The question is which of 10 single layers that contain tellurium reaches an ionisation energy of 5.24 eV, within 0.03 eV. Each candidate is calculated in turn, with rSCAN in GPAW. These calculations start from structures relaxed with another method, PBE. Known values of band gap from earlier calculations are given in the table for each candidate.

```
candidate   band gap (eV)
Ga3TeSeS              2.1
Bi2Te3                1.2
Bi3SbTe6              1.1
Ga6Te2SeS3            2.1
CrMoGe2Te6            0.5
Ga3TeSe2              2.0
Ga6Te2Se3S            2.0
HfTeSe                0.2
Sb2Te3                0.9
Ga3TeS2               2.1
```

Earlier data on single layers that contain tellurium: band gap and ionisation energy mostly rise together. So a larger band gap points to a higher ionisation energy. This guides the selection.

The first candidate, Ga6Te2SeS3, gives 6.02 eV. This is too high. The next choice is Sb2Te3, whose band gap is smaller, at 0.9 eV. It gives 5.23 eV. It matches 5.24 eV within the tolerance. The search ends with this crystal.